Using PBE+D3 in Quantum ESPRESSO 7.5, we look through 11 crystals of four elements one by one for a minimum direct gap of 3.693 eV, within 0.100 eV. The geometries used here come from an earlier relaxation with PBE.

The following table lists the candidates together with their mean atomic mass, known beforehand.

| candidate | mean atomic mass (u) |
|---|---|
| AlGaInP3 (Imm2) | 50.74 |
| Ga2InBiO6 (R3) | 55.92 |
| Al4In4SbAs7 (Pm) | 75.84 |
| Li2ZnCdP2 (P-4m2) | 42.27 |
| GaInCu2O4 (P-3m1) | 46.95 |
| Na2CaOF2 (P4/mmm) | 23.34 |
| LiSiNO (Pca2_1) | 16.26 |
| Al2GaInN4 (Pm) | 36.82 |
| BaIn2SbP (P6_3mc) | 103.94 |
| KNa7B4O10 (P1) | 18.33 |
| Mg2GeSnO6 (R3) | 33.59 |

Among crystals of four elements, a higher mean atomic mass has mostly gone with a smaller minimum direct gap in earlier results. We use this to choose the next candidate.

1. The first candidate is LiSiNO, and its minimum direct gap comes out as 5.441 eV.
2. The result is too high. Choosing a higher mean atomic mass, we take GaInCu2O4, whose mean atomic mass is 46.95 u, and get 0.871 eV.
3. The last two results, taken on a straight line, reach the target at a mean atomic mass of approximately 28.00 u. The candidate closest to this value is Na2CaOF2 (23.34 u), for which the result is 2.180 eV.
4. The value falls short of the target, which points to a lower mean atomic mass. The next candidate is KNa7B4O10, with 18.33 u, giving 3.698 eV.

The result meets the target of 3.693 eV, so this is the crystal we wanted.